Strain along [100] under uniaxial stress as a means of setting the mean nearest-neighbour distance of Sc5AlN6 (C2/m)

Using MACE 0.3.16 and MACE-MPA-0, a series of runs was performed on Sc5AlN6 (C2/m) to locate the strain along [100] under uniaxial stress at which its mean nearest-neighbour distance equals 2.1925 Å within 0.0008 Å. Only the following settings can be computed: -1, -0.5, 0, +0.5 and +1 %.

The search begins at 0 %, where the result is 2.1869 Å.

So far the value is too low. It is known that stretching a crystal usually moves its atoms apart. The search therefore continues with +0.5 %, and the result is 2.1903 Å.

From a linear estimate based on the last two runs, about +0.82 % is expected to give the target. The calculation is therefore run at +1 % and returns 2.1923 Å.

The result is within the tolerance, so no further runs are needed. The search required three runs in total.